At which strain along [010] under uniaxial stress does the volume per atom of CoGe2 (Cmce) reach 14.030 Å³, within 0.006 Å³? Calculations with PBEsol in GPAW answer this. Only the settings -1, -0.5, 0, +0.5 and +1 % are available for runs.

Run 1 at −1 %: 13.998 Å³.

The value is too low, and stretching a crystal usually gives it more volume. The next setting is therefore −0.5 %, with a result of 14.029 Å³.

The tolerance is met, which completes the search after two runs.